# Computational screening of crystals that contain oxygen by mean nearest-neighbour distance

We seek, among 11 crystals that contain oxygen, a crystal whose mean nearest-neighbour distance equals 2.25 Å to within 0.02 Å. Each candidate is computed in turn with SevenNet-0+D3(BJ) in SevenNet.

Each candidate's mean atomic mass, available beforehand, is tabulated below.

| candidate | structure | mean atomic mass (u) |
|---|---|---|
| KLaTi2O6 | Amm2 | 37.0 |
| BaMgTe2O7 | Ama2 | 48.1 |
| GeSnO4 | Pmn2_1 | 42.6 |
| TiO2 | C2/m | 26.6 |
| Al2O3 | R-3 | 20.4 |
| Zn2GeSnO6 | C2/m | 41.8 |
| InGaZnO4 | R3m | 44.8 |
| TiO2 | fluorite | 26.6 |
| BaSrZrSnO6 | P4_2/mmc | 53.1 |
| LaLuY2O6 | Pm | 58.8 |
| La2TiInO6 | R-3 | 53.7 |

Guided by earlier results for crystals that contain oxygen, in which a higher mean atomic mass mostly accompanies a larger mean nearest-neighbour distance, the search picks candidates accordingly.

1. For Al2O3, the first candidate, the calculated mean nearest-neighbour distance is 1.85 Å.
2. Next is La2TiInO6, whose mean atomic mass of 53.7 u is higher. Its result is 2.11 Å.
3. A higher mean atomic mass is needed, and LaLuY2O6 (58.8 u) is calculated next, returning 2.26 Å.

The result matches the target of 2.25 Å, so this crystal is the one sought.